Here the goal is a band gap of 1.954 eV, to within 0.200 eV, among 14 crystals of space group R-3. I did the calculations one by one with LDA (VWN) in FLEUR MaX-R8.1. For the structures I used r2SCAN relaxations done in advance, with a different method from the one used here. These are the candidates and their mean atomic mass, which I already had.

```
candidate	mean atomic mass (u)
CdTiO3	41.7
AlInSe3	75.7
V6Mo	57.4
NbGaBr6	80.3
BiSbO3	75.7
La2TiPbO6	62.9
CuAu5Sn6	146.7
La2MgGeO6	47.1
NaAsF6	26.5
La2MgTiO6	44.6
NaBiF6	43.2
CuAg3Au2Sn6	124.4
HfZnO3	58.4
MgSnO3	38.2
```

For crystals of space group R-3, earlier results show that those with a higher mean atomic mass mostly have a smaller band gap, so I used that to guide the choice.

1. The first run, on MgSnO3, gives 2.776 eV.
2. With the value too high, the next candidate is HfZnO3, with a higher mean atomic mass (58.4 u). It yields 3.860 eV.
3. That result for HfZnO3 goes against the trend, so the mean atomic mass alone doesn't decide it. I continued from this point. Since the value is too high, the next choice is AlInSe3, whose mean atomic mass is higher at 75.7 u. The result is 0.000 eV.
4. Fitting a straight line to the last two results, the target should be at a mean atomic mass of roughly 66.9 u. The closest remaining candidate is La2TiPbO6 (62.9 u), which gives 2.037 eV.

That matches 1.954 eV, so this is the crystal I was after, found in four runs.